For TiSi (Cmmm), we looked for the biaxial strain in the (100) plane at which the density was 4.23 g/cm³, give or take 0.01 g/cm³. We ran PBE in CP2K 2026.2 at one setting after another. We restricted ourselves to -2.4, -1.2, 0, +1.2 and +2.4 %, because no calculations could be carried out at any other setting.

Our first run was at -2.4 %. It gave 4.38 g/cm³. At this point the value was too high. We knew that stretching a crystal usually lowers its density, so we chose -1.2 % as the next setting, on the side that this pointed to. It gave 4.34 g/cm³. A straight line through the last two runs reached the target at about +2.1 %. The nearest setting available was +2.4 %, which gave 4.18 g/cm³. A linear estimate from the last two runs put the target near +1.3 %. We used +1.2 %, the closest setting we could take, and obtained 4.23 g/cm³. This met the target of 4.23 g/cm³ within the tolerance, so we stopped.